We search 8 crystals of four elements for a density of states near the Fermi level of 0.13 states/eV per atom, within 0.03 states/eV per atom, running LDA+U in GPAW for one candidate at a time. All structures used here come from a prior relaxation with r2SCAN+rVV10.

The table below gives the known mean atomic mass of every candidate.

```
candidate  structure  mean atomic mass (u)
VMoP2I2        P-6m2                    77
VMoP2F2        P-6m2                    41
VMoP2Br2       P-6m2                    61
CdCuPb2O4       P4mm                    82
V2TeI2O         P4mm                    83
Cr2TeI2O        Pmm2                    84
Ga2TeI2O        Pmm2                    89
VMoP2Cl2       P-6m2                    47
```

For crystals of four elements, earlier results show that the density of states near the Fermi level is mostly lower where the mean atomic mass is higher. We let this guide the search.

We start with Cr2TeI2O. Its density of states near the Fermi level comes out as 0.39 states/eV per atom. The last value is too high. A higher mean atomic mass points to Ga2TeI2O, at 89 u, which gives 0.15 states/eV per atom. The result is close enough to 0.13 states/eV per atom, so we have found the crystal we were after.